# Tuning the lattice parameter c of In4Te2SeS (Cm) by share of In replaced by Ga

We look for the share of In replaced by Ga that brings the lattice parameter c of In4Te2SeS (Cm) to 7.071 Å, to within 0.020 Å, with r2SCAN+D3(BJ) calculations run in VASP 6.6.1. You can run the calculation at 0, 25, 50, 75 and 100 %, but at no other setting.

At 100 %, the first result is 6.718 Å. An extreme setting was tried first. Its result falls short of the target, which leaves settings on one side only. Next: 50 %, with 6.937 Å. A linear estimate based on the last two runs gives about 19 %. The closest setting available is 25 %, with 7.066 Å. That meets the target 7.071 Å within the tolerance. Search complete after three runs.